Films that contain arsenic: identification of a crystal with a target electron affinity

Among 13 films that contain arsenic, one with an electron affinity of 4.775 eV (tolerance 0.030 eV) is sought. Each candidate is calculated in turn at the LDA level in VASP. Values of band gap for each candidate, from earlier calculations, are listed below.

```
candidate          crystal structure                    film  band gap (eV)
AlGaSbAs(11-20)                 P3m1                   8.3 Å            1.0
AlGa2In2As5(010)                  Cm                   8.2 Å            1.0
In3AsP2(11-20)                  P3m1                   8.3 Å            1.1
Ga3AlAs4(010)                     Cm                   6.0 Å            0.8
Ga3SbAsP(100)                   Imm2                   8.1 Å            0.5
Al2AsP(11-20)                   P3m1                   5.9 Å            1.0
AlInAsP(11-20)                   R3m                   4.1 Å            1.7
Ga4SbAsP2(11-20)                   –  8 Å, As at the surface            0.9
AlGa4As5(010)                     Cm                   4.0 Å            1.5
GaInBiAs(11-20)                 P3m1                   4.3 Å            1.3
ZnSiAsP(11-20)                   R3m                   7.7 Å            0.5
GaAl3As4(11-20)                  R3m                   4.0 Å            1.7
Al2Ga2As3P(11-20)                R3m                   9.8 Å            0.7
```

Among films that contain arsenic, a larger band gap has mostly been found together with a smaller electron affinity in earlier results. This trend is used to select candidates. Starting with GaAl3As4(11-20), the result is 3.981 eV. Too low. Moving to a smaller band gap, the next run is Ga3AlAs4(010) (band gap 0.8 eV), with a result of 4.769 eV. This meets the target of 4.775 eV, so the search ends with this crystal after two runs.